Which biaxial strain in the (100) plane brings the density of WSnO5 (Pm) to 6.46 g/cm³, within 0.01 g/cm³? Calculations with PBE in VASP 6.6.1 can answer this. The available settings are limited to -0.8, 0, +0.8 and +1.6 %, so the answer has to be taken from among these.

At +1.6 %, the calculation gives 6.30 g/cm³. At this point the result is too low. It is known that stretching a crystal usually lowers its density, so the search moves to +0.8 %. This gives 6.37 g/cm³. A straight line through the last two runs reaches the target at about −0.23 %. The nearest available setting is 0 %, which gave 6.45 g/cm³. With the result inside the tolerance, the search stops at this point.